Matching a wanted elastic constant C12 within crystals of space group I-4 that contain nitrogen

The elastic constant C12 of 11 crystals of space group I-4 that contain nitrogen is to be calculated with GFN1-xTB in tblite 0.8.0, one candidate at a time, until one meets 52.7 GPa within 5.0 GPa.

For each candidate, the mean nearest-neighbour distance has already been calculated, and these values are collected in the following table.

```json
[
  {"candidate": "TiSi4GeN8", "mean nearest-neighbour distance (Å)": 1.7732},
  {"candidate": "Si5CN8", "mean nearest-neighbour distance (Å)": 1.6744},
  {"candidate": "ZrSi4GeN8", "mean nearest-neighbour distance (Å)": 1.7797},
  {"candidate": "Si4GePbN8", "mean nearest-neighbour distance (Å)": 1.7899},
  {"candidate": "ZrSi5N8", "mean nearest-neighbour distance (Å)": 1.7788},
  {"candidate": "Si5SnN8", "mean nearest-neighbour distance (Å)": 1.7731},
  {"candidate": "TiSi5N8", "mean nearest-neighbour distance (Å)": 1.7701},
  {"candidate": "Si5PbN8", "mean nearest-neighbour distance (Å)": 1.7901},
  {"candidate": "In4As2PN", "mean nearest-neighbour distance (Å)": 2.3863},
  {"candidate": "HfSi5N8", "mean nearest-neighbour distance (Å)": 1.7758},
  {"candidate": "Al4As2PN", "mean nearest-neighbour distance (Å)": 2.1602}
]
```

Earlier results for crystals of space group I-4 that contain nitrogen show that those with a larger mean nearest-neighbour distance mostly have a lower elastic constant C12, and this guided the choice of candidates.

Starting with Al4As2PN, the calculated elastic constant C12 is 58.1 GPa. With the result too high, the search moves to In4As2PN, whose mean nearest-neighbour distance of 2.3863 Å is larger, and obtains 51.9 GPa. This is the crystal that was sought, and the search ends here.